Which of 11 crystals that contain molybdenum has a density of 8.34 g/cm³, within 0.30 g/cm³? We answer this by calculating the density with r2SCAN in the unnamed code, one candidate after the other. We already have the mean atomic mass for all candidates, as listed here.

| candidate | structure | mean atomic mass (u) |
|---|---|---|
| Ta2InMo | Heusler | 143.2 |
| W3MoO12 | P4mm | 52.5 |
| CoMoSi2 | P4/mmm | 52.8 |
| TiTa4Mo5 | P4/mmm | 125.1 |
| Ti3MoSi2C6 | C2 | 30.6 |
| AlPt2Mo | Pmm2 | 128.3 |
| Ni3Mo | Pmmn | 68.0 |
| Nb5MoN6 | P-6m2 | 53.7 |
| CrMo2N3 | Cmc2_1 | 47.7 |
| W2MoSn6 | C222 | 130.7 |
| WMo3 | Fm-3m | 117.9 |

For crystals that contain molybdenum, earlier results suggest that the density is mostly higher when the mean atomic mass is higher. The choice of candidates follows this trend.

The search begins with CoMoSi2, whose density is 7.16 g/cm³.

Too low, so we choose a higher mean atomic mass. The next candidate is Ni3Mo (68.0 u), which gives 9.78 g/cm³.

Fitting a straight line to the last two results places the target at a mean atomic mass of about 59.6 u. Nb5MoN6, at 53.7 u, is the closest of those left, and its result is 8.45 g/cm³.

Since this matches 8.34 g/cm³ within the tolerance, the search ends with this crystal.